Minimum direct gap of films with (110) faces: search for a target value

Among 11 films with (110) faces, one with a minimum direct gap of 1.1 eV, to within 0.1 eV, is sought. Each candidate is calculated in turn with PBE in Quantum ESPRESSO 7.5.

The table lists the mean nearest-neighbour distance of each candidate from earlier calculations.

```
candidate       crystal structure                    film  mean nearest-neighbour distance (Å)
In2SbP(110)                     –  8 Å, Sb at the surface                               2.6074
CsAu(110)               CsCl type                  12.4 Å                               3.7045
Li3PSe2S2(110)               Fmm2                  11.6 Å                               2.2490
Pb6SeS5(110)                 P2/m                   7.4 Å                               2.7390
TiSiO4(110)                I4_1md                   4.4 Å                               1.7460
AgPS3(110)                   C2/m                  17.0 Å                               2.1482
BP(110)               zinc blende                   6.4 Å                               1.9156
CuInS2(110)                 I-42d                   9.9 Å                               2.3250
Sn4PbTe5(110)              I4/mmm                   9.7 Å                               3.1318
SiGeO4(110)                C222_1                  15.2 Å                               1.6532
Cs2HgO2(110)               I4/mmm                   9.6 Å                               2.3388
```

For films with (110) faces, earlier results link the mean nearest-neighbour distance to the minimum direct gap: where the mean nearest-neighbour distance is larger, the minimum direct gap is mostly smaller. The choice of candidates follows this. The search starts with AgPS3(110), which gives 1.6 eV. Too high, so the search moves to a larger mean nearest-neighbour distance. Cs2HgO2(110), with 2.3388 Å, gives 2.1 eV. Against expectation, Cs2HgO2(110) gives a value further from the target. The mean nearest-neighbour distance is not the whole story, and further candidates follow. With the value too high, the next candidate is Pb6SeS5(110), with a larger mean nearest-neighbour distance (2.7390 Å). It yields 1.1 eV. This is the crystal that was looked for, and the search ends.